Y3AlCdS7 (P6_3): volume per atom as a function of biaxial strain in the (0001) plane

A search was made for the biaxial strain in the (0001) plane that brought the volume per atom of Y3AlCdS7 (P6_3) to 21.13 Å³, within 0.03 Å³, using calculations with PET-MAD-S 1.6 in UPET 0.3.1. Runs were possible only at the following settings: -0.75, 0, +0.75 and +1.5 %.

A first calculation was carried out at 0 % and gave 21.30 Å³. The current value was too high, and because stretching a crystal usually gives it more volume, the search turned to the side this implied. At −0.75 % the result was 21.11 Å³. This met the target of 21.13 Å³ within the tolerance, and no further runs were made. Exactly 21.13 Å³ would be reached, by interpolation between the runs, at about −0.671 %.